The aim here is to find the thickness of a film with (010) faces that gives ZrTa (Cmmm) a work function of 4.252 eV, within 0.020 eV. I ran the calculations with r2SCAN+D3(BJ)-ATM+SOC in the unnamed code. The available settings are 7.2, 9.5, 11.9 and 14.3 Å. No runs are possible between or beyond these values.

I started at 14.3 Å, which gave 3.936 eV.

Starting from the extreme setting gave a result below the target, so there was only one direction left to go. I moved to 11.9 Å, and the result was 3.952 eV.

The direction was right, but the step was too short, so the next run was at 9.5 Å. It gave 3.992 eV.

The value moved the right way, not far enough. At 7.2 Å, further on, I got 4.246 eV.

Since this lies within the tolerance, no further runs were needed. The search took four runs in total.

For reference, here are all of these runs in the order they were carried out.

```
thickness (Å)  work function (eV)
14.3                        3.936
11.9                        3.952
9.5                         3.992
7.2                         4.246
```